## On the share of Te replaced by S at which BeTe (zinc blende) attains a prescribed volume per atom

The question is at which share of Te replaced by S the volume per atom of BeTe (zinc blende) reaches 14.419 Å³, to within 0.400 Å³. Calculations with UPET at the PET-OMAD-S level are used to answer it. Calculations are, however, available only at 0, 25, 50, 75 and 100 %, so the answer must be drawn from these settings alone.

At 0 %, the calculation yields 22.132 Å³. At the extreme setting tried first, the value came out too high. This leaves only the settings on one side of it, and of these 50 % is the next to be tried, yielding 17.939 Å³.

Drawing a straight line through the two most recent results, one expects the target at roughly 92 %. At 100 %, the nearest available setting, the value is 14.168 Å³. This falls within the tolerance, and the search concludes after three runs.